**Looking for the right mean nearest-neighbour distance among crystals of space group I4mm**

The search is for one of 13 crystals of space group I4mm with a mean nearest-neighbour distance of 2.3797 Å, give or take 0.0200 Å. Each candidate is calculated in turn with SevenNet-0 in SevenNet 0.13.0.

Each candidate's mean atomic mass is known in advance, as the table shows:

| candidate | mean atomic mass (u) |
|---|---|
| SrLaAlO4 | 45.4 |
| Sr3ZrIrO7 | 54.9 |
| LaMgAlO4 | 36.3 |
| CoNiCu | 60.4 |
| LuMgAlO4 | 41.5 |
| NiPdRuSi6 | 48.3 |
| CaIrSi3 | 63.3 |
| ZrHfCrN3 | 60.6 |
| BaTa2Al2Pb3O12 | 68.3 |
| BaLaAlO4 | 52.5 |
| CaLaAlO4 | 38.6 |
| Sr2CaZr2O7 | 42.5 |
| Hg2IF | 136.8 |

Previous results give us a rule of thumb for crystals of space group I4mm. When their mean atomic mass is higher, their mean nearest-neighbour distance is mostly larger too, and this guides the choice. Our first calculation, for ZrHfCrN3, gives 2.2030 Å. The value lies below the target. A crystal with a higher mean atomic mass should help, so BaTa2Al2Pb3O12 (68.3 u) is next, giving 2.1148 Å. The result for BaTa2Al2Pb3O12 moved away from the target, against the rule of thumb, so the mean atomic mass is not all that counts. The search goes on. Since the value falls short, we look for a higher mean atomic mass and choose Hg2IF, with 136.8 u. Its result is 2.3901 Å. With this result, the search is over: this is the crystal we wanted, found after three runs.